We search 9 crystals that contain tantalum for a maximum atomic spin moment of 1.8 μB within 0.1 μB, running PBEsol in FLEUR for one candidate after another.

Previous calculations provide the density of states near the Fermi level of every candidate, as listed below.

\begin{tabular}{lrr}
\hline
candidate & structure & DOS within 0.2 eV of the Fermi level (states/eV per atom) \\
\hline
Ti2TaW & F-43m & 1.763 \\
TaCoW2 & F-43m & 0.791 \\
Ba2TaFeO6 & P4/mmm & 0.239 \\
TiTaAl3Co & Amm2 & 0.732 \\
TaVN2 & P4/mmm & 0.704 \\
Ta2CoRu & P4/mmm & 1.124 \\
TaMn2Al & Heusler & 0.761 \\
TaVP2 & P4/mmm & 0.936 \\
Ta2CrN3 & P-62m & 0.314 \\
\hline
\end{tabular}

For crystals that contain tantalum, earlier results link a higher density of states near the Fermi level to a smaller maximum atomic spin moment in most cases. This trend guides which candidate is tried next. Starting with TaVN2, we obtain a maximum atomic spin moment of 0.6 μB. Too low. The next candidate, Ba2TaFeO6, has a lower density of states near the Fermi level of 0.239 states/eV per atom and gives 3.4 μB. Above the target, so the search turns to a higher density of states near the Fermi level. Ta2CrN3, at 0.314 states/eV per atom, yields 1.5 μB. No untried candidate has a density of states near the Fermi level between 0.239 states/eV per atom and 0.314 states/eV per atom, which is where the results and the search rule place the wanted crystal. The search therefore stops after three runs. Of all results, the one for Ta2CrN3 came closest, at 1.5 μB.